### Screening of crystals that contain gallium for a target minimum direct gap

Target: a minimum direct gap of 1.080 eV within 0.070 eV, among 13 crystals that contain gallium. Each candidate was calculated individually with LDA using SIESTA 5.4.2. All crystal structures were relaxed beforehand with PBE+D3(BJ). Known values of the mean atomic mass for the candidates are as follows.

```
candidate      structure  mean atomic mass (u)
Ga5InSe4S2            Cm                  70.3
Ga4TeSe3            P3m1                  80.4
Ga3Te2Se              Cm                  90.6
GaAlN2             P-6m2                  31.2
AlGa2N3             P3m1                  34.7
Ga6TeSe3S2            Cm                  70.6
Ga6In6TeSe9S2       P31m                  83.7
Ga2TeSe              R3m                  86.5
GaIn3Se3S             Pm                  85.4
GaInSe2               Pm                  85.6
GaInSeS              R3m                  73.9
Ga8Se5S3              Pm                  65.6
Ga6TeSe2S3            Cm                  66.7
```

The choice of candidates relied on earlier results for crystals that contain gallium, in which the minimum direct gap is mostly smaller where the mean atomic mass is higher.

First, GaInSe2 was calculated. The result is 0.298 eV.

Since the value falls short of the target, Ga6TeSe2S3 was taken next because of its lower mean atomic mass of 66.7 u. The result is 0.815 eV.

The result is too low. The next candidate, Ga8Se5S3, has a lower mean atomic mass (65.6 u) and gives 0.956 eV.

The value lies below the target. AlGa2N3, whose mean atomic mass is lower at 34.7 u, was calculated next and gives 2.095 eV.

The search ended without a match. From the results obtained and the selection rule, the target crystal is expected to have a mean atomic mass between 34.7 u and 65.6 u, but none of the untried candidates falls in this interval. The closest value was obtained for Ga8Se5S3, at 0.956 eV.